Which of 15 crystals of four elements has an effective hole mass of 0.28 mₑ, within 0.06 mₑ? Effective hole mass is calculated one candidate at a time with rev-vdW-DF2 in CP2K. The input structures are r2SCAN relaxed structures. Minimum direct gap for each candidate, from earlier calculations:

| candidate | structure | minimum direct gap (eV) |
|---|---|---|
| Sc3AlInN5 | R3m | 1.6 |
| Mg4SiGeO8 | P3m1 | 4.0 |
| MgZnSeS | P3m1 | 1.8 |
| CsLiSn4Cl10 | I422 | 3.0 |
| MgCd2HgS4 | I-42m | 1.1 |
| Hf2GeSnO8 | Cmmm | 1.9 |
| MgSc4ZnO8 | F-43m | 3.5 |
| ZnSnPbSe4 | I-4 | 1.2 |
| Sr2TaAlO6 | P4/mmm | 1.8 |
| Ge3Sn2Te4Se | R3m | 0.6 |
| ZnGePbSe4 | I-4 | 1.0 |
| BaTiAg2S4 | I222 | 0.3 |
| Ba2ScNbO6 | P4/mmm | 0.7 |
| KLiSn4Cl10 | I422 | 3.0 |
| Sc3Al2InN6 | C2 | 1.7 |

The choice is guided by earlier results for crystals of four elements: where the minimum direct gap is larger, the effective hole mass is mostly larger. First candidate: Ba2ScNbO6, effective hole mass 1.57 mₑ. To bring the result down, BaTiAg2S4 was tried, having a smaller minimum direct gap of 0.3 eV. It gives 0.29 mₑ. This crystal lies within tolerance of the target, and the search is complete.